# Search over share of Te replaced by Se for a chosen lattice parameter c in Bi2Sb2Te5S (Pm)

The lattice parameter c of Bi2Sb2Te5S (Pm) is to be brought to 9.98 Å, within 0.03 Å, by adjusting the share of Te replaced by Se. Each setting is calculated with PBE+D3(BJ) using VASP 6.6.1. Calculations are available only at the following settings: 0, 40, 60, 80 and 100 %.

The first run, at 40 %, gives 10.15 Å.

Too high so far. To find out which way to move, a second run is made at 80 %, and it yields 9.85 Å.

A linear estimate from the last two runs puts the target at about 63 %. The closest setting available is 60 %, and it gives 9.97 Å.

This value is acceptable, being within the tolerance, and the search concludes with three runs in all.